BP (zinc blende), mean nearest-neighbour distance. Want 1.88 Å, within 0.01 Å. Will scan strain along [111] under uniaxial stress. LDA calculations in ABINIT. Settings are limited to -4.5, -3, -1.5 and 0 %. Other values cannot be run.

First run at 0 %: 1.94 Å.

So far the value is too high. We know that stretching a crystal usually moves its atoms apart. That points to -3 %, which gives 1.90 Å.

By a straight line through the last two points, the target lies at about -4.5 %. The run at -4.5 %, the closest setting available, gives 1.88 Å.

This meets the target of 1.88 Å. Done after three runs.

Run list, oldest first:

\begin{tabular}{lr}
\hline
strain (\%) & mean nearest-neighbour distance (Å) \\
\hline
0 & 1.94 \\
-3 & 1.90 \\
-4.5 & 1.88 \\
\hline
\end{tabular}